## Search over strain along [0001] under uniaxial stress for a given transverse strain of Al8Sb3As3P2 (P3m1)

At which strain along [0001] under uniaxial stress does the transverse strain of Al8Sb3As3P2 (P3m1) come to 0.530 %, within 0.050 %? Calculations with PBE in VASP are used to answer this. Only the following settings can be computed: -2.4, -1.2, +1.2 and +2.4 %.

The first run, at −1.2 %, gives 0.245 %.

So far the result is too low. It is known that a crystal that is stretched in one direction usually shrinks across it. This points to −2.4 % as the next setting, and it gives 0.507 %.

This run is within the tolerance. No further settings are tried.